## Target density for MgZn2CdSe4 (P-42m): search over biaxial strain in the (110) plane

For MgZn2CdSe4 (P-42m), the biaxial strain in the (110) plane giving a density of 4.54 g/cm³ within 0.01 g/cm³ is located by calculations with PBE in VASP. Runs can be performed at 0, +0.8, +1.6 and +2.4 %, and at no other setting.

The search starts at 0 %, with a result of 4.68 g/cm³. It is known that stretching a crystal usually lowers its density. As the value was too high, the search moved to +1.6 %, and the result was 4.59 g/cm³. A linear estimate based on the last two runs points to about +2.49 %, and the nearest available setting, +2.4 %, yields 4.54 g/cm³. The deviation from the target is within the tolerance. The search therefore ends.